This search looks for the shear strain between [110] and [001] at which the band gap of Si5Ge6Sn (P-4m2) hits 0.55 eV to within 0.01 eV, using GLLB-SC as implemented in GPAW 26.7.0. The atomic positions and cell shapes used here were obtained earlier with PBE. The setup allows runs at 0, +1.12, +2.25 and +3.38 % and at nothing in between.

Starting point: 0 %, which gives 0.59 eV.
The first run sat at one end of the available range and came out too high, so only settings on one side remain. The next run uses +2.25 % and gives 0.55 eV.
This is close enough. The answer is +2.25 %, with 0.55 eV.